Using SIESTA 5.4.2 with AM05, we search for the biaxial strain in the (0001) plane at which AlN (wurtzite) reaches a volume per atom of 10.38 Å³, within 0.02 Å³. Calculations are available only at the following settings: -2.25, -1.5, -0.75 and 0 %.

At 0 %, the first calculation gives 10.50 Å³. The value so far is too high. Since stretching a crystal usually gives it more volume, the next setting should lie on the side this indicates, so we try -1.5 %. It gives 10.28 Å³. A straight line through the last two runs reaches the target at about -0.82 %. The nearest available setting is -0.75 %, which gives 10.39 Å³. The result lies within the tolerance, so no further runs are needed.